This search looks for a crystal with a heat capacity at 300 K of 24.9 J/(K·mol of atoms), within 0.1 J/(K·mol of atoms), among 13 crystals of space group Pmma. Each candidate in turn gets a PBEsol calculation in VASP 6.6.1.

Earlier calculations provide the following values of the mean nearest-neighbour distance for the candidates.

\begin{tabular}{lr}
\hline
candidate & mean nearest-neighbour distance (Å) \\
\hline
PtW & 2.7338 \\
PtMo & 2.7177 \\
IrW & 2.7140 \\
MgCd & 3.0169 \\
IrMo & 2.7024 \\
SiGe & 2.3826 \\
NbPt & 2.7684 \\
PtRe & 2.6865 \\
VPt & 2.6506 \\
TaPt & 2.7757 \\
ScTi & 2.8864 \\
CdAu & 2.9024 \\
OsRe & 2.6864 \\
\hline
\end{tabular}

Among crystals of space group Pmma, a larger mean nearest-neighbour distance mostly goes with a higher heat capacity at 300 K, according to earlier results. The search uses this to choose among the candidates.

For the first candidate, OsRe, the calculation yields a heat capacity at 300 K of 24.4 J/(K·mol of atoms). Too low, so we turn to NbPt, whose mean nearest-neighbour distance of 2.7684 Å is larger. It gives 24.7 J/(K·mol of atoms). From a straight line through the two latest points, the target lies at a mean nearest-neighbour distance of about 2.8231 Å. Among the rest, TaPt with 2.7757 Å is closest. It returns 25.0 J/(K·mol of atoms). This crystal matches the target of 24.9 J/(K·mol of atoms), so no further candidate is needed.